### A search among crystals that contain tellurium for a chosen minimum direct gap

LDA calculations in FLEUR MaX-R8.1, done one candidate at a time, are used to find which of 9 crystals that contain tellurium has a minimum direct gap within 0.08 eV of 1.18 eV. The atomic positions and cell shapes had already been relaxed with PBEsol, not with the method used for these calculations. The following table lists the candidates together with their known mean atomic mass.

```
candidate,structure,mean atomic mass (u)
GeTe,R3m,100.1
Cd6Te5Se,Cm,116.0
SrTe,rock salt,107.6
Zn3Te2Se,Imm2,88.4
Ba3Te2Se,P-6m2,124.4
MgZnTe2,R3m,86.2
Cd4Te3S,Pmm2,108.1
Pb3Te2S,P-3m1,151.5
BeTe,zinc blende,68.3
```

Among crystals that contain tellurium, a higher mean atomic mass has mostly gone with a smaller minimum direct gap in earlier results. This guides which candidate to try next.

GeTe is the first candidate. Its result is 0.56 eV.

The value is too low. MgZnTe2, whose mean atomic mass is lower at 86.2 u, comes next and gives 1.18 eV.

This crystal therefore meets the target of 1.18 eV, and the search is complete.